Among 13 crystals that contain sulfur, we look for a band gap of 1.738 eV, within 0.050 eV. Calculations with PBE0 in PySCF test the candidates one after another. All structures come from an earlier relaxation with PBE+D3(BJ). We already have the mean atomic mass for all candidates:

| candidate | structure | mean atomic mass (u) |
|---|---|---|
| WMoS4 | P-6m2 | 68.0 |
| WTeS | P-3m1 | 114.5 |
| SnS2 | CdI2 type | 60.9 |
| HfS2 | CdI2 type | 80.9 |
| InS | P6_3/mmc | 73.4 |
| MoS2 | P6_3/mmc | 53.4 |
| ZrSnSeS3 | P3m1 | 64.2 |
| W2SeS3 | P3m1 | 90.5 |
| TaInSe2S2 | Pm | 86.3 |
| HfS3 | P2_1/m | 68.7 |
| Ga4TeSe2S | P3m1 | 74.6 |
| InS | P-6m2 | 73.4 |
| In4Se3S | P3m1 | 91.0 |

We can use a trend here. Earlier results for crystals that contain sulfur show that the band gap is mostly smaller where the mean atomic mass is higher. This points to the next candidate. The search begins with SnS2. It gives 2.648 eV. The value is above the target. Next is In4Se3S, with a higher mean atomic mass of 91.0 u. It gives 1.769 eV. It meets the tolerance. This crystal is the answer, found after two runs.